The target is a mean nearest-neighbour distance of 2.42 Å, with a tolerance of 0.03 Å. There are 13 crystals that contain tungsten to choose from. Each mean nearest-neighbour distance comes from a PBEsol calculation in VASP 6.6.1. Below is the mean atomic mass of each candidate, known before the search.

```
candidate  structure  mean atomic mass (u)
CrWN2           R-3m                 65.96
Ca2CuWO6       Fm-3m                 42.35
NbW2Mo          P4mm                139.13
W2TeO9          Cmmm                 53.27
Ag2WSnO6         R-3                 61.43
W2SiC          P-6m2                101.94
WGeTe8          P422                127.73
Ta2WN3         P-62m                 97.96
V2WMo2C5        R-3m                 53.77
TaCrWN3         P3m1                 76.47
Sr2ZnWO6        I4/m                 52.05
AlW3            R-3m                144.63
BaCdWMoO8        I-4                 54.79
```

The choice of candidate relies on earlier results for crystals that contain tungsten. In those results, the mean nearest-neighbour distance is mostly larger where the mean atomic mass is higher.

First, Ag2WSnO6 is calculated. It gives 2.02 Å.

The result is below the target. The next candidate should have a higher mean atomic mass. That is W2SiC, at 101.94 u, which gives 2.29 Å.

A straight line through the last two results puts the target at a mean atomic mass of about 121.44 u. Of the crystals left, WGeTe8 comes nearest, with 127.73 u. It gives 2.84 Å.

The search ends here without a match. Based on the results so far and the rule that guided the search, the wanted crystal should have a mean atomic mass between 101.94 u and 127.73 u. None of the untried candidates falls in that range. The closest result was that of W2SiC, at 2.29 Å.